**Ba5Ta2Nb2O15 (P-3m1): setting the lattice parameter a by share of Ba replaced by Sr**

The task: find the share of Ba replaced by Sr at which the lattice parameter a of Ba5Ta2Nb2O15 (P-3m1) comes to 5.6628 Å, within 0.0060 Å. The runs use PBEsol in the unnamed plane-wave code. The choice of settings is fixed. Calculations can be done at 0, 40, 60, 80 and 100 %, and at no other values.

Run one is at 60 %. It yields 5.6936 Å. Above target. To learn which way to move, a second run is made at 100 %. It gives 5.6391 Å. A straight line through the last two runs reaches the target near 83 %. The closest available setting is 80 %. It gives 5.6636 Å. Close enough. The target of 5.6628 Å is reached, and the search ends after three runs.

All runs so far appear in the next table. They are given in the order in which they were made.

| share replaced (%) | a (Å) |
|---|---|
| 60 | 5.6936 |
| 100 | 5.6391 |
| 80 | 5.6636 |